The aim here is to find the pressure that gives Sc2BeP2S (P-6m2) an effective electron mass of 0.567 mₑ, within 0.009 mₑ. I ran the calculations with r2SCAN in GPAW 26.7.0. The settings are limited to 0, 1.5, 3 and 6 GPa, so any run has to use one of them.

The first run, at 0 GPa, gave 0.638 mₑ. My first run used a setting at one end of the available range, and its value was already too high. That left only the settings on one side, so I ran 1.5 GPa next, which gave 0.618 mₑ.

A straight line through the last two runs reaches the target at about 5.3 GPa. The nearest setting available is 6 GPa, and it gave 0.552 mₑ. The runs at 1.5 GPa and 6 GPa bracket the target. I tried 3 GPa, in between, and got 0.595 mₑ. This search ended without a match. 3 GPa and 6 GPa are next to each other among the available settings, and their results enclose 0.567 mₑ, yet both fall outside the tolerance. I record 6 GPa as the closest, with 0.552 mₑ. Interpolating linearly between them puts the target at about 5.0 GPa.